The search looks among 12 crystals that contain chromium for one with a volume per atom of 27.2 Å³, within 0.5 Å³. Candidates are calculated one by one with PBE in VASP 6.6.1. The mean atomic mass is already known for each candidate:

| candidate | structure | mean atomic mass (u) |
|---|---|---|
| MnCr4FeB4 | P4/m | 36 |
| SmCr2Fe4Sb6 | Cmcm | 93 |
| CrCoSb4 | Fdd2 | 100 |
| NbCr2 | P6_3/mmc | 66 |
| HfCr2 | cubic Laves | 94 |
| TbCrB4 | Pbam | 42 |
| Pr2Cr3CoGe4 | P-4m2 | 79 |
| Nd2Cr15Ga2 | R-3m | 64 |
| LaCrBC | P4_1 | 53 |
| Pr2CrSbAs | P6_3/mmc | 106 |
| YCr5Fe7 | Imm2 | 57 |
| YCr3FeC | P6/mmm | 52 |

Earlier results for crystals that contain chromium show that those with a higher mean atomic mass mostly have a larger volume per atom. This trend guided the choice of candidates.

A first calculation for HfCr2 yields 14.8 Å³.

With the value too low, the next candidate is Pr2CrSbAs, with a higher mean atomic mass (106 u). It yields 26.9 Å³.

This crystal satisfies the target, and no further candidates are needed.